### Pressure required for a target maximum zone-centre phonon frequency without LO shift in ZrH (P4_2/mmc)

Sought: the pressure that gives ZrH (P4_2/mmc) a maximum zone-centre phonon frequency without LO shift of 1451.7 cm⁻¹ ± 8.0 cm⁻¹. Method: PBE. Program: VASP. Calculations are available only at 0, 3, 6 and 12 GPa.

The search begins at 0 GPa with a result of 1302.3 cm⁻¹. Run 1 was placed at a boundary setting and returned a value below the target. All remaining candidates lie on one side of it. The next run, at 3 GPa, returned 1343.8 cm⁻¹. By a linear estimate from the two latest runs, the target lies at about 10.8 GPa. The run is made at 12 GPa, the nearest possible setting, and gives 1454.9 cm⁻¹. The deviation from the target 1451.7 cm⁻¹ is within the tolerance, so the search stops here.